## Finding the biaxial strain in the (001) plane that gives ZrHfO4 (Pc) a target minimum direct gap

At which biaxial strain in the (001) plane does the minimum direct gap of ZrHfO4 (Pc) come to 4.159 eV, within 0.004 eV? Calculations with PBEsol in GPAW answer the question. The data set contains runs at -1.5, -1, -0.5 and 0 % only.

Starting at −0.5 %, the calculation gives 4.186 eV. Too high, but one run leaves the direction unknown. We therefore run at −1 %, which yields 4.157 eV. That matches the target of 4.159 eV within the tolerance, and the search ends after two runs.